### A target density of states near the Fermi level among crystals that contain tantalum

The task: find, among 9 crystals that contain tantalum, a crystal whose density of states near the Fermi level is 0.16 states/eV per atom within 0.02 states/eV per atom. We run PBE in GPAW 26.7.0, one candidate at a time. We used structures already relaxed with r2SCAN and did not relax them again. This table gives the known mean atomic mass for every candidate.

| candidate | structure | mean atomic mass (u) |
|---|---|---|
| ZrTa2C3 | P-3m1 | 81.5 |
| TaNbC2 | P-6m2 | 74.5 |
| TaNbB2 | P-6m2 | 73.9 |
| Ta2I | C2/m | 162.9 |
| TaRu | P4/mmm | 141.0 |
| TaNbSi2 | P-6m2 | 82.5 |
| TaNbGe2 | P-6m2 | 104.8 |
| Ta2Ru3MoSi3 | Amm2 | 93.9 |
| TaW2N3 | P-6m2 | 98.4 |

Earlier results for crystals that contain tantalum show that those with a higher mean atomic mass mostly have a higher density of states near the Fermi level. We use this to choose the next candidate.

1. First up is ZrTa2C3, which gives 0.29 states/eV per atom.
2. Too high, which points to a lower mean atomic mass. TaNbB2, at 73.9 u, gives 0.15 states/eV per atom.

The search stops with this crystal, since it is the one we were looking for.